### Searching crystals of space group Imma for a chosen density of states near the Fermi level

Calculations with PBEsol in FLEUR MaX-R8.1 search 10 crystals of space group Imma for a density of states near the Fermi level of 0.44 states/eV per atom, within 0.05 states/eV per atom, one candidate at a time. We already know the mean atomic mass of every candidate and list it below.

| candidate | mean atomic mass (u) |
|---|---|
| LaZn2 | 89.9 |
| Ge4C | 60.5 |
| AlCuPt | 95.2 |
| AlW | 105.4 |
| CeCoRu | 100.0 |
| Si2Sn | 58.3 |
| AlCoCu | 49.8 |
| Si4C | 24.9 |
| MgZnNi | 49.5 |
| CeFeRu | 99.0 |

Earlier results indicate that, within crystals of space group Imma, the density of states near the Fermi level is mostly higher where the mean atomic mass is higher. This trend guides the selection.

1. First in line is CeCoRu, with a calculated density of states near the Fermi level of 1.47 states/eV per atom.
2. To bring the result down, the next candidate is Si4C, whose mean atomic mass of 24.9 u is lower. It gives 0.14 states/eV per atom.
3. From the last two results, a linear estimate places the target at a mean atomic mass of about 41.8 u. We choose MgZnNi, whose mean atomic mass of 49.5 u is nearest, and obtain 0.44 states/eV per atom.

This meets the target of 0.44 states/eV per atom, so this crystal is the one sought.